### Which pressure brings NbMoN2 (R-3m) to the wanted lattice parameter a?

The task is to find the pressure that brings the lattice parameter a of NbMoN2 (R-3m) to 3.117 Å, within 0.002 Å. Calculations with r2SCAN in VASP answer it. At present the workflow accepts just the settings 0, 3, 6, 9 and 12 GPa.

We begin with a run at 6 GPa, which gives 3.120 Å.

The current value is too high, and pressure usually shortens the lattice parameters. The next run therefore uses 9 GPa and returns 3.111 Å.

The target of 3.117 Å lies between the results for 6 GPa and 9 GPa, two neighbouring settings, but neither result falls within the tolerance. The closest is 6 GPa, with 3.120 Å. A straight line between the two results reaches the target at about 7.0 GPa.